# Screening crystals that contain indium for a chosen volume per atom

Aim: find which of 16 crystals that contain indium reaches a volume per atom of 18.656 Å³, give or take 0.600 Å³. Method RPBE+D3, program GPAW, one crystal at a time.

For all candidates the mean atomic mass is known beforehand, as listed here:

<table>
<tr><th>candidate</th><th>structure</th><th>mean atomic mass (u)</th></tr>
<tr><td>Li2LaIn</td><td>Heusler</td><td>67</td></tr>
<tr><td>GaInSe2</td><td>P6_3mc</td><td>86</td></tr>
<tr><td>GaInTe2</td><td>P6_3mc</td><td>110</td></tr>
<tr><td>GaIn2P3</td><td>P-3m1</td><td>65</td></tr>
<tr><td>AlGa2InAs2N2</td><td>P3m1</td><td>57</td></tr>
<tr><td>InP</td><td>wurtzite</td><td>73</td></tr>
<tr><td>GaInS2</td><td>P6_3mc</td><td>62</td></tr>
<tr><td>InP</td><td>R-3m</td><td>73</td></tr>
<tr><td>GaInAs2</td><td>P-4m2</td><td>84</td></tr>
<tr><td>NaSrIn3P4</td><td>P-43m</td><td>64</td></tr>
<tr><td>GaInP2</td><td>R3m</td><td>62</td></tr>
<tr><td>AlInO3</td><td>R32</td><td>38</td></tr>
<tr><td>InP</td><td>zinc blende</td><td>73</td></tr>
<tr><td>InSb</td><td>wurtzite</td><td>118</td></tr>
<tr><td>Al2GaInSe6</td><td>P1</td><td>71</td></tr>
<tr><td>GaInSb2</td><td>P-4m2</td><td>107</td></tr>
</table>

I go by a trend from earlier results for crystals that contain indium: the ones with a higher mean atomic mass mostly also have a larger volume per atom.

For GaInSb2, the first candidate, the volume per atom is 32.549 Å³.

Too high. I switch to a lower mean atomic mass, choosing AlGa2InAs2N2 at 57 u: 18.286 Å³.

That is the one. I stop here.